Setting the lattice parameter a of KTlO (C2/m) by varying the share of K replaced by Cs

Our question concerns KTlO (C2/m): which share of K replaced by Cs yields a lattice parameter a of 13.4855 Å within 0.0800 Å? We proceed by running PBEsol calculations in the unnamed plane-wave code. Calculations are available only at 0, 25, 50, 75 and 100 %, so the answer has to be one of these settings.

Starting at 25 %, we find 13.3121 Å. Too low so far. Since one run alone does not show which way to go, a second one follows at 0 %, yielding 12.8413 Å.

That moved us away from the target, so we go to the other side, to 50 %, and obtain 13.6946 Å. The results for the adjacent settings 25 % and 50 % straddle 13.4855 Å, and neither is close enough. Of the two, 25 % is nearer, giving 13.3121 Å. Drawing a straight line between the two results, one would expect to reach the target at about 36 %.